This section records a search among 10 crystals of four elements for one with a maximum zone-centre phonon frequency without LO shift of 749.82 cm⁻¹, with a tolerance of 20.00 cm⁻¹. Candidates are calculated one after another with PBE using the unnamed plane-wave code. Earlier calculations provide the bulk modulus of every candidate, as listed in the following table.

| candidate | structure | bulk modulus (GPa) |
|---|---|---|
| KYHf2O6 | Fm-3m | 164.99 |
| CaHfAl2O6 | P4/mmm | 196.64 |
| Sr2HfTiO6 | Amm2 | 129.10 |
| Y2ScGaN4 | I4/mmm | 159.38 |
| Li4CuAgSb2 | R3m | 49.46 |
| Al2Ga3BiAs4 | R3m | 56.00 |
| Hg6Te2SeS3 | P31m | 41.21 |
| K2TaBiO6 | P4/mmm | 113.34 |
| Mg2Cd2TeSe3 | P3m1 | 41.38 |
| YScAl2O6 | P2_1/c | 136.74 |

Earlier results for crystals of four elements show that those with a higher bulk modulus mostly have a higher maximum zone-centre phonon frequency without LO shift. This trend, which holds for crystals of four elements, guides the choice of candidates.

The search starts with Hg6Te2SeS3, which gives 227.96 cm⁻¹.

This is too low, so the next candidate has a higher bulk modulus: KYHf2O6, with 164.99 GPa. It gives 867.26 cm⁻¹.

A straight line through the last two results puts the target at a bulk modulus of about 142.25 GPa. Of the candidates left, YScAl2O6 comes closest (136.74 GPa), and it gives 806.76 cm⁻¹.

A linear estimate based on the last two results puts the required bulk modulus at about 110.15 GPa. The nearest candidate left is K2TaBiO6, with 113.34 GPa, and the calculation gives 654.37 cm⁻¹.

On a straight line through the two latest results, the target corresponds to a bulk modulus of about 128.00 GPa. Among the remaining candidates Sr2HfTiO6 is nearest, with 129.10 GPa. Its value is 747.87 cm⁻¹.

This is the crystal sought, as its value is close enough to 749.82 cm⁻¹.